**Finding the biaxial strain in the (100) plane that sets the mean nearest-neighbour distance of MnCdS2 (Cm)**

The mean nearest-neighbour distance of MnCdS2 (Cm) should come to 2.3839 Å, give or take 0.0007 Å. We vary the biaxial strain in the (100) plane and compute the mean nearest-neighbour distance with PBEsol in VASP 6.6.1. Calculations exist for -1, -0.5, 0, +0.5 and +1 % and for no other settings.

The first run, at 0 %, gives 2.3906 Å. Because stretching a crystal usually moves its atoms apart, a result that is too high calls for a move toward -1 %. That run gives 2.3840 Å. That is close enough to 2.3839 Å. The search stops after two runs.